This search concerns HfSeS (single layer). We want its mean nearest-neighbour distance to come to 2.5401 Å, within 0.0005 Å, by choosing the strain along a shortest lattice vector under uniaxial stress. Each setting is calculated with LDA in GPAW. The calculations can be done only at -1.6, -0.8, 0, +0.8 and +1.6 %.

The first run is at 0 %. It gives 2.5424 Å. So far the result is too high. Since stretching a crystal usually moves its atoms apart, we move to -1.6 %. The result is 2.5377 Å. Draw a straight line through the last two results. It meets the target near -0.78 %. The closest setting we can use is -0.8 %, which gives 2.5401 Å. This value is close enough to the target. No further runs are needed.